## Finding the pressure that gives KScTi2O6 (Pmm2) a set minimum direct gap

At which pressure does the minimum direct gap of KScTi2O6 (Pmm2) come to 3.901 eV, within 0.009 eV? We find out with LAK in VASP 6.6.1. Before these calculations we relax all structures with PBEsol. The runs exist for 0, 5, 10 and 15 GPa, and for no other settings.

Run one uses 10 GPa and yields 3.880 eV.

We fall short of the target. A second run at 15 GPa shows the direction. It gives 3.925 eV. We find no suitable setting. The target of 3.901 eV falls between the results for the neighbouring settings 10 GPa and 15 GPa. Both lie outside the tolerance. Of the two, 10 GPa comes closest with 3.880 eV. Interpolating in a straight line, we estimate the target at about 12.3 GPa.